Which of 13 crystals that contain tellurium has a maximum zone-centre phonon frequency without LO shift of 670 cm⁻¹, within 20 cm⁻¹? We answer this one candidate at a time. Each calculation uses PBE in VASP 6.6.1.

The table gives the volume per atom for each candidate. These values come from earlier calculations.

```
candidate	structure	volume per atom (Å³)
SnPbTeSe	R3m	31.6
Rb2TeCl6	Fm-3m	32.6
MgCd3Te2S2	P3m1	30.1
HfTeO4	Cmmm	13.7
ZnCd2TeSe2	P3m1	29.7
LiBTe2	R3m	23.9
Tl2Te5	I4/m	37.7
TeS3	Im-3m	21.0
Ba2MgTeO6	Fm-3m	13.8
Sb4Te5Se	Cm	33.5
GaInTeSe	Ima2	29.2
SrMgTe4	P2_1/c	35.0
CdHgTeS	P3m1	31.5
```

The choice rests on earlier results for crystals that contain tellurium. There, a larger volume per atom mostly comes with a lower maximum zone-centre phonon frequency without LO shift.

First candidate: Tl2Te5, with a maximum zone-centre phonon frequency without LO shift of 143 cm⁻¹. This is too low. So a crystal with a smaller volume per atom comes next. That is TeS3, with a volume per atom of 21.0 Å³. It gives 225 cm⁻¹. The result lies below the target. So we move to a smaller volume per atom. HfTeO4, with 13.7 Å³, gives 682 cm⁻¹. This crystal meets the target of 670 cm⁻¹. The search stops here.